Here I try to find, out of 9 films with (11-20) faces, one whose ionisation energy is 5.85 eV within 0.02 eV. Each candidate is calculated separately with PBEsol in VASP 6.6.1.

From earlier calculations, I already have the band gap for every candidate:

| candidate | crystal structure | film | band gap (eV) |
|---|---|---|---|
| Al2AsP(11-20) | R3m | 17.8 Å | 0.899 |
| InBP2(11-20) | R3m | 5.4 Å | 0.190 |
| Zn2TeSe(11-20) | P3m1 | 8.3 Å | 1.939 |
| Zn5Se2S3(11-20) | R3m | 3.9 Å | 2.811 |
| Sc2O3(11-20) | R3m | 5.1 Å | 3.480 |
| Cd5Te4Se(11-20) | R3m | 4.5 Å | 1.945 |
| KBrO3(11-20) | R3m | 11.9 Å | 3.899 |
| Al5As2P3(11-20) | R3m | 7.9 Å | 1.157 |
| ZnSe(11-20) | wurtzite | 8.0 Å | 2.166 |

My choice was guided by earlier results for films with (11-20) faces. In these, a larger band gap mostly comes with a higher ionisation energy.

For Al5As2P3(11-20), the first candidate, I get 5.59 eV.

Since the value is below the target, I choose Zn2TeSe(11-20), whose band gap is larger at 1.939 eV. Its result is 5.52 eV.

The result for Zn2TeSe(11-20) moved away from the target, against the rule of thumb, so the band gap is not all that counts. I continue the search. To bring the value up, I pick ZnSe(11-20), with a larger band gap (2.166 eV), and get 5.85 eV.

It matches the target of 5.85 eV, so the search ends with this crystal.